## Crystals of space group P-4m2: locating a crystal by its entropy at 298 K

Calculations with PBEsol in VASP, done one candidate at a time, were used to find which of 10 crystals of space group P-4m2 has an entropy at 298 K of 42.0 J/(K·mol of atoms), within 1.0 J/(K·mol of atoms). For guidance, the known mean atomic mass of every candidate is listed below.

| candidate | mean atomic mass (u) |
|---|---|
| BeHgS2 | 68.43 |
| ZrTiNi2Sn2 | 82.32 |
| AlIn3Sb4 | 107.31 |
| Mg2Ag2BiSb | 99.18 |
| B2PN | 16.65 |
| TaSiC2 | 58.26 |
| Al2SbAs | 62.66 |
| NbVFe2Sb2 | 83.18 |
| Si7Sn | 39.41 |
| Al3BSb4 | 72.35 |

Earlier results for crystals of space group P-4m2 show that those with a higher mean atomic mass mostly have a higher entropy at 298 K. That guides the choice here.

First candidate: B2PN, with an entropy at 298 K of 7.6 J/(K·mol of atoms).

The result is too low. AlIn3Sb4, whose mean atomic mass is 107.31 u and so higher, gives 41.6 J/(K·mol of atoms).

That is close enough to 42.0 J/(K·mol of atoms) to be within the tolerance, so this crystal is the one sought.